# Tuning the mean nearest-neighbour distance of Si5GeSn2 (R3m) by biaxial strain in the (100) plane

For Si5GeSn2 (R3m), the biaxial strain in the (100) plane is sought that gives a mean nearest-neighbour distance of 2.452 Å to within 0.001 Å. Each setting is evaluated with GFN1-xTB in tblite. Calculations are available only at -1, 0, +1 and +2 %, so the question can be answered only for these settings.

At 0 %, the initial calculation yields 2.447 Å. It is known that stretching a crystal usually moves its atoms apart. With the current value too low, the search therefore continues at +1 %, where the result is 2.452 Å. With this value inside the tolerance, no further runs are needed.